Tuning the density of VAl3 (I4/mmm) by biaxial strain in the (001) plane

Goal: a density of 3.652 g/cm³ (within 0.010 g/cm³) for VAl3 (I4/mmm), reached by changing the biaxial strain in the (001) plane. Calculations were done with r2SCAN in VASP 6.6.1. Only the settings 0, +1.2, +2.4 and +3.6 % were available for the runs.

A first run was made at 0 % and gave 3.798 g/cm³. Because stretching a crystal usually lowers its density and the last result was too high, the next setting followed directly: +1.2 %. Its run gave 3.725 g/cm³. Following a straight line through the last two points, the target should be reached near +2.4 %. We used +2.4 %, the nearest available setting, and obtained 3.655 g/cm³. This was close enough to 3.652 g/cm³, which ended the search after three runs.

All runs described above are listed below in the order in which they were made.

<table>
<tr><th>strain (%)</th><th>density (g/cm³)</th></tr>
<tr><td>0</td><td>3.798</td></tr>
<tr><td>1.2</td><td>3.725</td></tr>
<tr><td>2.4</td><td>3.655</td></tr>
</table>